The search concerned 11 crystals that contain selenium. A Fermi velocity of 5.9 ×10⁵ m/s, with a tolerance of 0.2 ×10⁵ m/s, was to be found, and the candidates were calculated one at a time at the PBEsol level with the unnamed plane-wave code. The following table lists the candidates together with their known mean atomic mass.

| candidate | mean atomic mass (u) |
|---|---|
| GaSe (I4/mmm) | 74.3 |
| SnSe (P4_2/mmc) | 98.8 |
| NaVSe2 (R-3m) | 58.0 |
| Fe2SeS (P-6m2) | 55.7 |
| Ni2TeSe (P-6m2) | 81.0 |
| Sc2TeSe (R-3m) | 74.1 |
| PdTeSe (P3m1) | 104.3 |
| RbCeSeO (Pmm2) | 80.1 |
| Nb2SeC (Imm2) | 69.2 |
| Sc2GeSe (R-3m) | 60.4 |
| ZnCdSe2 (R-3m) | 83.9 |

Earlier results for crystals that contain selenium show that those with a higher mean atomic mass mostly have a higher Fermi velocity. This is used to guide the choice of candidates. Sc2TeSe was calculated first, yielding a Fermi velocity of 3.4 ×10⁵ m/s. Since the last result was too low, a candidate with a higher mean atomic mass was taken. For SnSe (98.8 u), 5.8 ×10⁵ m/s was obtained. This crystal is therefore the one that was sought, and the search is ended.